We searched 12 crystals of three elements for a minimum direct gap of 1.14 eV within 0.10 eV, running HSE06 in VASP 6.6.1 on one candidate at a time. Before these calculations, the crystal structures were relaxed with LDA.

Below is the mean atomic mass of each candidate, which was known before the search.

| candidate | structure | mean atomic mass (u) |
|---|---|---|
| NaAgSe | P4/nmm | 69.94 |
| In2CS | R3m | 68.43 |
| SiPbO4 | Cmmm | 49.88 |
| YTaO4 | P-4m2 | 55.64 |
| InAlN2 | P3m1 | 42.45 |
| ZnCdO2 | P-4m2 | 52.45 |
| Y2SO2 | P-3m1 | 48.37 |
| GaTlSe2 | I4/mcm | 108.01 |
| In3As2P | I-4m2 | 87.55 |
| LaInO3 | P3m1 | 60.35 |
| FeRuS4 | P2/m | 47.53 |
| GaIn3P4 | P-43m | 67.26 |

We relied on a trend seen earlier for crystals of three elements, where those with a higher mean atomic mass mostly had a smaller minimum direct gap.

We started with GaIn3P4, which gave 1.88 eV. Too high: the next choice was NaAgSe, whose mean atomic mass was higher at 69.94 u. The result was 1.07 eV. This crystal was the one sought, which ended the search.